For Cu2ZnSnSe4 (I-4) we are looking for the biaxial strain in the (110) plane that gives a mean nearest-neighbour distance of 2.431 Å, with a tolerance of 0.001 Å. The calculations use SG4 in VASP. The settings we can run are 0, +0.75, +1.5 and +2.25 %, and those are the only ones available to us.

At 0 %, our first calculation comes out at 2.419 Å.

The value so far is too low. We know that stretching a crystal usually moves its atoms apart, so the next setting should be on the side this points to. That is +0.75 %, and it gives 2.424 Å.

From the last two runs, a linear estimate says about +1.80 %. We go to +1.5 %, as close as we can get, and the result is 2.431 Å.

This is close enough to 2.431 Å, and we can stop after three runs.